At which pressure does the minimum direct gap of Cu2O (Pn-3m) come to 0.697 eV, within 0.010 eV? Calculations with PW91 in FLEUR are used to answer this. The calculations use geometries relaxed earlier with r2SCAN. Results can be obtained for 0, 4, 8 and 16 GPa, and for no setting in between or beyond.

The search begins at 0 GPa, which gives 0.560 eV. Starting from an extreme setting gave a value that is too low. That leaves settings on one side only, and the next run, with 4 GPa, gives 0.628 eV. From a straight line through the two latest points, the target lies at about 8.1 GPa. At 8 GPa, the nearest setting, the result is 0.691 eV. This meets the target within the tolerance. The search ends after three runs.